Among 13 crystals that contain mercury, the one with a longitudinal speed of sound of 3.41 km/s, within 0.05 km/s, is sought. The longitudinal speed of sound is calculated with r2SCAN+rVV10 in VASP 6.6.1 for one candidate at a time. For each candidate, the mean nearest-neighbour distance obtained in earlier calculations is shown below.

```
candidate           mean nearest-neighbour distance (Å)
MgCdHgSe3 (P3m1)                                   2.61
MgCdHgS3 (P3m1)                                    2.49
HgPd3 (Cu3Au type)                                 2.83
HgPbTe2 (P4/mmm)                                   3.14
HgF2 (fluorite)                                    2.40
CdHgSeS (Pmm2)                                     2.58
HgS (zinc blende)                                  2.56
MgCdHgTe3 (P3m1)                                   2.81
HgTe (zinc blende)                                 2.83
ZrHg3 (Cu3Au type)                                 3.11
HgCdTe2 (P4/mmm)                                   3.03
HgTe (wurtzite)                                    2.83
Ag3Hg (Cu3Au type)                                 2.94
```

Candidates are selected using a trend found in earlier results for crystals that contain mercury: those with a larger mean nearest-neighbour distance mostly have a lower longitudinal speed of sound. The first candidate is HgF2, for which a longitudinal speed of sound of 3.86 km/s is obtained. A larger mean nearest-neighbour distance is sought in the next candidate because the last result lies above the target. This leads to CdHgSeS, with 2.58 Å, which gives 3.42 km/s. The target is thereby met within the tolerance, and this crystal is taken as the one looked for.